The target was a Fermi velocity of 7.395 ×10⁵ m/s for AlNi (CsCl type), with a tolerance of 0.008 ×10⁵ m/s, and the setting to find was the biaxial strain in the (110) plane. All runs used WC in FLEUR. The geometries came from an earlier relaxation with PBEsol. The calculations could only be run at -1.6, -0.8, 0, +0.8 and +1.6 %.

The starting point was -1.6 %, and the run there gave 7.422 ×10⁵ m/s. The result from the first run, made at an end setting, was too high. Because no setting existed past that end, the search could only continue in one direction, and -0.8 % gave 7.399 ×10⁵ m/s. Since that was close enough to 7.395 ×10⁵ m/s, no further runs were needed.